### Picking a crystal by its electron affinity from films that contain gallium

Among 11 films that contain gallium, we want one whose electron affinity comes to 2.378 eV, within 0.080 eV. The calculations use PBEsol in SIESTA 5.4.2, one candidate at a time. The crystal structures themselves come from an earlier relaxation with r2SCAN, a separate method. Here is the band gap for each candidate, as found in earlier calculations:

\begin{tabular}{lrrr}
\hline
candidate & crystal structure & film & band gap (eV) \\
\hline
MgScGaO4(11-20) & R3m & 6.6 Å & 3.30 \\
AlGa2As3(010) & Cmc2\_1 & 6.9 Å & 1.40 \\
AlGaIn2P4(010) & Cm & 6.0 Å & 0.60 \\
AlGaAsP(010) & Cm & 5.9 Å & 0.39 \\
Al3GaBiAs3(11-20) & R3m & 10.3 Å & 0.38 \\
GaIn4As5(11-20) & R3m & 6.4 Å & 0.50 \\
ScGaN2(11-20) & P3m1 & 5.0 Å & 1.54 \\
Ga2PN(11-20) & P3m1 & 5.3 Å & 1.05 \\
AlGaInAs3(11-20) & P3m1 & 8.3 Å & 1.19 \\
Ga2In3Sb2As3(11-20) & R3m & 4.3 Å & 1.44 \\
GaInP2(11-20) & R3m & 6.0 Å & 0.55 \\
\hline
\end{tabular}

For films that contain gallium, a larger band gap mostly goes with a smaller electron affinity, as earlier results show. That helps us decide which candidate to try.

For AlGaInAs3(11-20), the first one we try, the electron affinity is 3.898 eV.

The value is above the target. We move to a larger band gap and pick MgScGaO4(11-20), with 3.30 eV, which gives 2.426 eV.

So this is the crystal we were looking for, and the search stops here after two runs.